## Screening crystals of space group Imm2 by formation energy

Question: which of 12 crystals of space group Imm2 has a formation energy of −3.1143 eV/atom, within 0.1000 eV/atom? We calculate the formation energy with PBEsol in VASP 6.6.1, one candidate at a time.

The table lists the mean nearest-neighbour distance of every candidate, taken from earlier calculations.

<table>
<tr><th>candidate</th><th>mean nearest-neighbour distance (Å)</th></tr>
<tr><td>Al2GaAsP2</td><td>2.39</td></tr>
<tr><td>Ni2PdPt2</td><td>2.53</td></tr>
<tr><td>ZnHg2Te2S</td><td>2.61</td></tr>
<tr><td>Hf3Nb2C2N3</td><td>2.23</td></tr>
<tr><td>BaZrAl2O6</td><td>1.99</td></tr>
<tr><td>Si4GePb</td><td>2.43</td></tr>
<tr><td>ScTaPb2O6</td><td>2.06</td></tr>
<tr><td>Ga5As4P</td><td>2.41</td></tr>
<tr><td>ScHfW2Mo2</td><td>2.80</td></tr>
<tr><td>GaIn2Sb3</td><td>2.71</td></tr>
<tr><td>Ti2TaVMo2</td><td>2.69</td></tr>
<tr><td>AlGa2As2N</td><td>2.21</td></tr>
</table>

The choice is guided by earlier results for crystals of space group Imm2, in which a larger mean nearest-neighbour distance mostly meant a higher formation energy.

The first crystal calculated is GaIn2Sb3. Result: −0.0828 eV/atom.

Too high, so we go to a smaller mean nearest-neighbour distance: BaZrAl2O6 (1.99 Å), which gives −3.0470 eV/atom.

That settles it. This crystal is the one looked for.